At what strain along [010] under uniaxial stress does Ba2TiOF6 (Cc) reach a minimum direct gap of 4.021 eV, to within 0.004 eV? To find out, we run PBEsol calculations in CP2K at several settings. The set of settings that can be run is fixed to -3, -1.5, 0, +1.5 and +3 %.

To begin, we calculate at 0 %. The result is 4.010 eV. That is too low, and one run does not tell us which way to go, so we try +3 % next. It gives 3.946 eV. Since the value moved away from the target, we switch direction and calculate at -1.5 %, which gives 4.020 eV. The result falls within the tolerance, which completes the search.